Among 11 crystals that contain aluminium, a crystal with a maximum zone-centre phonon frequency without LO shift of 427 cm⁻¹, within 10 cm⁻¹, was sought. Candidates were calculated one after another with PBEsol in VASP 6.6.1.

Before the search, the mean nearest-neighbour distance of each candidate was known from earlier calculations. The values were these.

| candidate | structure | mean nearest-neighbour distance (Å) |
|---|---|---|
| AlRuMo2 | Heusler | 2.6703 |
| AlInSbN | P-4m2 | 2.2334 |
| LiZnAl | P4mm | 2.7367 |
| Al2Ga2InP5 | R3m | 2.3744 |
| Al5As3P2 | R3m | 2.4081 |
| Sc2AlGa3N6 | P2/m | 2.1172 |
| Al3RhIr2 | P4/mmm | 2.5800 |
| BeAl2SiAs4 | I-42m | 2.3341 |
| YAl2Si2 | P-3m1 | 2.5813 |
| Al3AsP2 | Imm2 | 2.3818 |
| Al3InSb4 | I-42m | 2.6867 |

Among crystals that contain aluminium, a larger mean nearest-neighbour distance had mostly gone with a lower maximum zone-centre phonon frequency without LO shift in earlier results, and the candidates were chosen accordingly.

1. The search started with AlRuMo2, for which the result was 319 cm⁻¹.
2. Since the value was below the target, the search moved to a smaller mean nearest-neighbour distance with Al3RhIr2, at 2.5800 Å, which gave 429 cm⁻¹.

The result matched the target of 427 cm⁻¹ within the tolerance, so this crystal was the one sought.